Thickness of a film with (110) faces as a control on the minimum direct gap of GaAs (zinc blende)

Using r2SCAN in GPAW 26.7.0, the thickness of a film with (110) faces is varied until the minimum direct gap of GaAs (zinc blende) lies within 0.04 eV of 2.15 eV. Runs are possible at 4, 10, 16 and 22 Å only, so the answer has to be one of these settings.

With the setting at 16 Å, the first result is 1.33 eV. This is too low, and one run does not show which way to go, so a second run is made at 22 Å. It gives 1.24 eV. Reversing direction, the next run is made at 10 Å and gives 1.47 eV. Moving in the right direction but falling short, the search continues at 4 Å, which gives 2.13 eV. This is within the tolerance, and the search ends after four runs.